# Which strain along [111] under uniaxial stress gives Li2Te (antifluorite) the volume per atom I want

The question here is which strain along [111] under uniaxial stress gives Li2Te (antifluorite) a volume per atom of 22.272 Å³, within 0.010 Å³. I calculated it with PBEsol in Quantum ESPRESSO 7.5. Runs are possible at -0.5, 0, +0.5 and +1 % and at no other settings.

The first run, at +0.5 %, gives 22.407 Å³. The result so far is too high. Since stretching a crystal usually gives it more volume, I moved to -0.5 %, which gives 22.269 Å³. That is within the tolerance, so the search ends here.